**Search among crystals with the rock-salt structure for a given maximum zone-centre phonon frequency without LO shift**

With PBEsol+D3 in GPAW, 9 crystals with the rock-salt structure are calculated one at a time until a maximum zone-centre phonon frequency without LO shift within 10 cm⁻¹ of 137 cm⁻¹ is found.

The candidates and their volume per atom, as obtained in earlier calculations, are set out below.

```
candidate  volume per atom (Å³)
InP                       19.85
SiC                        8.20
InAs                      22.01
InTe                      28.47
MgO                        9.20
AlP                       15.76
GaAs                      18.44
AlAs                      17.82
GaP                       16.44
```

Earlier results for crystals with the rock-salt structure show that those with a larger volume per atom mostly have a lower maximum zone-centre phonon frequency without LO shift. This guides the choice of candidates.

The first candidate is InTe, and its maximum zone-centre phonon frequency without LO shift comes out at 93 cm⁻¹.

The result falls short of the target. The next candidate therefore has a smaller volume per atom: InAs (22.01 Å³), which gives 130 cm⁻¹.

The crystal sought has thus been found, and the search is complete.